The band gap of Sr2HfSnO6 (P4/mmm) is to be brought to 2.42 eV, within 0.05 eV, by adjusting the pressure. Each setting is calculated with PBE using VASP. Calculations are available only at the following settings: 0, 4, 8 and 16 GPa.

The first run, at 16 GPa, gives 3.46 eV. With the first value too high at an end of the available range, all remaining settings lie on one side of it. Next comes 4 GPa, at which the result is 2.69 eV. A linear estimate from the last two runs puts the target at about −0.2 GPa. The closest setting available is 0 GPa, and it gives 2.40 eV. That is close enough to 2.42 eV, and no further runs are made. In total three runs were needed.